### Selecting one of the crystals that contain sodium by its density

With PBE in CP2K, 9 crystals that contain sodium are calculated one at a time until a density within 0.20 g/cm³ of 4.66 g/cm³ is found. The candidates with their known mean atomic mass are as follows.

```
candidate     structure  mean atomic mass (u)
NaLaSeO             R3m                 64.22
Na2HfMoO6            R3                 41.64
NaTa2AgO6            R3                 58.88
NaLaZrHfO6          I-4                 52.76
NaNiO2             R-3m                 28.42
Cs2NaPb3I9        P-3m1                136.83
NaS         zinc blende                 27.52
NaLaPb2O6          Amm2                 67.23
Na3NbO8           I-42m                 24.16
```

Within crystals that contain sodium, the mean atomic mass and the density have so far tended to rise together, those with a higher mean atomic mass mostly having a higher density. This informs the selection.

The search starts with NaTa2AgO6, which gives 8.00 g/cm³. Above target. Next: Na3NbO8, lower mean atomic mass (24.16 u). Result: 3.04 g/cm³. The last two results, taken on a straight line, point to a mean atomic mass of about 35.50 u. The next candidate is therefore Na2HfMoO6 (41.64 u), giving 5.61 g/cm³. On a linear estimate the target corresponds to a mean atomic mass of about 35.18 u. Among those left, NaNiO2 lies closest with 28.42 u. Its result is 4.62 g/cm³. This crystal meets the target of 4.66 g/cm³, which concludes the search after four runs.